The question is at which biaxial strain in the (0001) plane the strain normal to the plane of TaNbCN (P3m1) reaches 2.06 %, within 0.30 %. Calculations with PBE in VASP answer it. Calculations are available only at -2.4, -1.2, +1.2 and +2.4 %, so the answer must be chosen from these settings.

The first run, at +2.4 %, gives −3.07 %. The value so far is too low. Since a crystal that is stretched in a plane usually gets thinner across it, the next run uses +1.2 %, which gives −1.38 %. From a linear estimate based on the last two runs, the target should lie near −1.2 %. The run at −1.2 %, the nearest available setting, gives 1.23 %. A linear estimate from the last two results puts the target at about −2.0 %, so the run is made at −2.4 %, the closest setting available, and gives 2.27 %. With this result inside the tolerance, the search stops.

A complete list of the runs, in the order they were made, appears in the table below.

| strain (%) | normal strain (%) |
|---|---|
| 2.4 | −3.07 |
| 1.2 | −1.38 |
| −1.2 | 1.23 |
| −2.4 | 2.27 |